The question for Ta3VO8 (P2/m) is which biaxial strain in the (001) plane puts its in-plane stress at -1.184 GPa, allowing 0.200 GPa either way. We find out with CHGNet 0.3.0 calculations in the chgnet package. Only the settings -2, -1, +1 and +2 % were available for the calculations.

The first run, at +2 %, gives 2.068 GPa. The value so far is too high. Since more stretching needs more tensile stress, the next setting should lie on the side that corrects this, so we try +1 %, which gives 0.998 GPa. A linear estimate from the last two runs puts the target near -1.0 %, so we run at -1 %, the closest setting available, and get -1.045 GPa. Since the result now agrees with the target within the tolerance, no further runs are needed.